At which biaxial strain in the (110) plane does the volume per atom of Si (diamond) reach 20.6 Å³, within 0.1 Å³? We answer this with r2SCAN calculations in VASP. We can run the calculation at -3, -1.5, 0, +1.5 and +3 %, but not at any other setting.

A first run at 0 % yields 20.1 Å³.

The current result is too low, and stretching a crystal usually gives it more volume. The search accordingly continues with +3 % and obtains 21.1 Å³.

A straight line through the last two runs reaches the target at about +1.5 %. The nearest available setting is +1.5 %, which gives 20.6 Å³.

This is within the tolerance, so the search stops here.